## Volume per atom of Ta3Mo (P4/mmm) as a function of biaxial strain in the (001) plane

We determine, with EAM in LAMMPS 22 Jul 2025, the biaxial strain in the (001) plane at which Ta3Mo (P4/mmm) attains a volume per atom of 17.094 Å³ to within 0.010 Å³. Calculations are available only at -2.25, -1.5, -0.75 and 0 %.

The run at 0 % returns 17.303 Å³.

The result so far is too high. Given that stretching a crystal usually gives it more volume, −0.75 % is run next and yields 17.201 Å³.

From a straight line through the last two points, the target lies near −1.54 %. The run at −1.5 %, closest to it, yields 17.101 Å³.

The result lies within tolerance, so the search stops after three runs.